Find the biaxial strain in its plane that brings the band gap of HfS2 (single layer) to 2.018 eV within 0.030 eV. Calculations use r2SCAN in VASP 6.6.1. Only -1.5, 0, +1.5 and +3 % may be used as settings for the runs.

Starting at 0 %, the calculation gives 1.698 eV. The result is too low. To find the direction a second run is needed: at +1.5 % it gives 1.877 eV. A straight line through the last two runs reaches the target at about +2.7 %. The nearest available setting is +3 %, which gives 2.038 eV. That is close enough to the target, so we stop here.